**Screening crystals of space group Pmc2_1 that contain silicon for a target density**

Among 14 crystals of space group Pmc2_1 that contain silicon, which one has a density of 10.079 g/cm³? The tolerance is 0.200 g/cm³. Candidates are calculated one after another with r2SCAN in VASP. The table below lists the mean atomic mass of each candidate, which is already known.

\begin{tabular}{lr}
\hline
candidate & mean atomic mass (u) \\
\hline
Pt2MoSi3 & 95 \\
VNi2Si & 49 \\
Ni2SiGe & 55 \\
PdIrSi2 & 89 \\
ZrNbSi2 & 60 \\
TiSiC2 & 25 \\
ZrPt2Si3 & 94 \\
CoPtSi2 & 78 \\
CoPdSi2 & 55 \\
PdPtSiGe & 101 \\
TiWSi2 & 72 \\
Pt2WSi3 & 110 \\
Ti2SiGe & 49 \\
CoNiSi2 & 43 \\
\hline
\end{tabular}

Within crystals of space group Pmc2_1 that contain silicon, the mean atomic masses and densities from earlier results mostly rise together. A higher mean atomic mass thus points to a higher density. This guides which candidate is tried next. The calculation for TiWSi2 comes first. It yields 8.360 g/cm³. The result falls short of the target. So we choose PdIrSi2, whose mean atomic mass is higher at 89 u. Its result is 10.126 g/cm³. This matches the target of 10.079 g/cm³ within the tolerance. It is the crystal that was sought.